# Finding the share of Al replaced by Ga at which ScAl2InO6 (R3) reaches a target volume per atom

Exercise: at which share of Al replaced by Ga does the volume per atom of ScAl2InO6 (R3) reach 11.3 Å³, within 0.1 Å³? Calculations with SevenNet-0 in SevenNet answer this. We may compute the crystal at 0, 25, 50, 75 and 100 % and at no other setting.

At 50 %, the first run gives 10.8 Å³.

The value is below the target, but one point gives no direction. A second run at 0 % gives 10.3 Å³.

By a straight line through the last two runs, the target lies at about 100 %. Running 100 %, the closest available, yields 11.3 Å³.

The result meets the target 11.3 Å³ within the tolerance, so no further run is needed.